## Screening crystals of space group Immm that contain silicon for a given Young's modulus

Search over 10 crystals of space group Immm that contain silicon for a Young's modulus of 120.0 GPa, within 9.0 GPa. Method: MACE-MPA-0. Program: MACE 0.3.16. One candidate per run.

The volume per atom of each candidate is known from earlier calculations. The table lists them.

```
candidate    volume per atom (Å³)
Co2PtSi6                   13.975
Nb2CoSi2                   14.204
Ta3WSi8                    14.210
Si3GeSn4O16                10.429
Nb2CuSi2                   14.319
Si3SnO8                     9.204
HfSi2GeO8                   9.545
NiRu2Si6                   14.378
Nb3WSi8                    14.292
V3WSi8                     12.953
```

For crystals of space group Immm that contain silicon, earlier results indicate that the Young's modulus is mostly lower where the volume per atom is larger. The search uses this to decide which candidate to try.

Nb3WSi8 is calculated first. It gives 322.2 GPa. This is too high. The next candidate is NiRu2Si6, whose volume per atom is larger, at 14.378 Å³. It gives 116.0 GPa. This is the one that was looked for, with the target of 120.0 GPa met.